# Search for a given minimum direct gap among crystals of three elements

The search looked for a minimum direct gap of 1.57 eV, within 0.10 eV, among 11 crystals of three elements. Each candidate was calculated in turn in VASP at the RPBE level. The crystal structures had been relaxed with PBE before these calculations.

The mean atomic mass was already known for each candidate and is listed below.

```
candidate	mean atomic mass (u)
Cd4Te3Se (R3m)	114
Al2Ga3As5 (Imm2)	64
NaGe2N3 (Cmc2_1)	35
ZrHfO4 (Pc)	56
GaAlSb2 (Cm)	85
CuBF4 (Cmcm)	25
TiSi3O8 (C2)	22
LiReO4 (Fd-3m)	43
SiPb2O4 (I4/mmm)	72
InCuO2 (R-3m)	53
Sc2InN3 (I4/mmm)	41
```

The choice of candidates followed earlier results for crystals of three elements, in which a higher mean atomic mass mostly came with a smaller minimum direct gap.

The first candidate was ZrHfO4, whose minimum direct gap came out as 4.28 eV. The result was too high, so a crystal with a higher mean atomic mass was taken next: Cd4Te3Se, whose mean atomic mass is 114 u. It gave 0.44 eV. Too low. The search moved to a lower mean atomic mass and chose GaAlSb2, at 85 u, which gave 0.57 eV. Since the value fell short of the target, the next candidate was Al2Ga3As5, with a lower mean atomic mass of 64 u. Its result was 0.84 eV. After four runs, the search ended without a match. The results so far and the rule that guided the search placed the mean atomic mass of the wanted crystal between 56 u and 64 u, but none of the untried candidates fell in that range. The closest result was that of Al2Ga3As5, at 0.84 eV.